# Finding the share of Se replaced by Te that gives In2SeS (R3m) the lattice parameter c we want

We now use the unnamed code and r2SCAN+D4 to find out at what share of Se replaced by Te the lattice parameter c of In2SeS (R3m) comes to 8.64 Å, allowing a tolerance of 0.01 Å. Each calculation has to use one of the settings listed here: 0, 33.3, 66.7 and 100 %.

A first run at 33.3 % returns 8.78 Å. This is above the target. To see which way to move, we need a second run, so we try 100 % and get 8.88 Å.

That was the wrong direction, so the next run is at 0 %, on the opposite side. The result is 8.64 Å. This lies within the tolerance, so the search is finished after three runs.